# Selection among films with (100) faces that contain arsenic by ionisation energy

This section describes a search among 12 films with (100) faces that contain arsenic for one whose ionisation energy equals 4.8 eV, within 0.1 eV. Each candidate is calculated individually with PBE in VASP 6.6.1. The table below lists the previously calculated band gap for each of the candidates.

```
candidate          crystal structure                    film  band gap (eV)
As2Te3(100)                     C2/m                  13.9 Å           0.52
AlGaInAs3(100)                  Imm2                   4.2 Å           1.41
AlGa4SbAs4(100)                 Imm2                   4.1 Å           0.99
Al5As2P3(100)                   Imm2                   7.9 Å           1.35
GaIn2As2P(100)                 I-4m2                   4.2 Å           1.31
Al6Ga4Sb5As5(100)                  –  8 Å, Sb at the surface           0.59
In5As2P3(100)                  I-4m2                   8.6 Å           0.96
Al3AsN2(100)                    Imm2                   6.6 Å           1.78
In3SbAsP(100)                   Imm2                  11.1 Å           0.42
Ga4AsP2N(100)                      –   8 Å, N at the surface           1.32
Al5As2N3(100)                  I-4m2                   3.5 Å           0.22
Ga2InAsP2(100)                  Imm2                   6.1 Å           0.52
```

Previous calculations on films with (100) faces that contain arsenic show a tendency for the ionisation energy to be higher when the band gap is larger. This tendency informs the choice of the next candidate.

AlGaInAs3(100) is taken as the first candidate. The calculated ionisation energy is 5.2 eV. Being above the target, this result points to a crystal with a smaller band gap. AlGa4SbAs4(100), whose band gap is 0.99 eV, gives 4.9 eV. The value agrees with the target of 4.8 eV within the tolerance, so this crystal is the one being looked for.